# Which of the crystals that contain sulfur meets a set maximum zone-centre phonon frequency without LO shift

The target was a maximum zone-centre phonon frequency without LO shift of 310 cm⁻¹, within 10 cm⁻¹, among 13 crystals that contain sulfur. Calculations used PET-MAD-S 1.6 in UPET 0.3.1, one candidate at a time. The mean atomic mass of each candidate was already known and is listed below.

```
candidate    structure  mean atomic mass (u)
AlCuSeS           Pmm2                    50
Ga2CS             P3m1                    46
Zn2Cd3HgS6        P3m1                    72
CdHgS2             R3m                    94
Zn2SeS          Pmn2_1                    60
Hf2SeS            Imm2                   117
Ca4NbPS8          C2/m                    39
AlAgSeS     I2_12_12_1                    61
Pb2SeS            P2/m                   131
Mg5TeS4            R3m                    38
ZnHgSeS           P3m1                    94
Sn5PbS6           C2/m                    83
Na2CdSiS4        I-42m                    39
```

Earlier data on crystals that contain sulfur linked a higher mean atomic mass with a lower maximum zone-centre phonon frequency without LO shift in most cases. This relation, limited to crystals that contain sulfur, directed the search.

1. For Na2CdSiS4, the first candidate, the result was 519 cm⁻¹.
2. The result lay above the target. The next candidate, CdHgS2, had a higher mean atomic mass (94 u) and gave 289 cm⁻¹.
3. Too low. A lower mean atomic mass was sought, and Sn5PbS6, at 83 u, gave 221 cm⁻¹.
4. With Sn5PbS6 the result moved away from the target, contrary to the rule of thumb. More than the mean atomic mass was involved, so the search went on. Since the value fell short of the target, Zn2SeS was chosen for its lower mean atomic mass of 60 u. Its result was 312 cm⁻¹.

Zn2SeS met the target with 312 cm⁻¹, after four runs.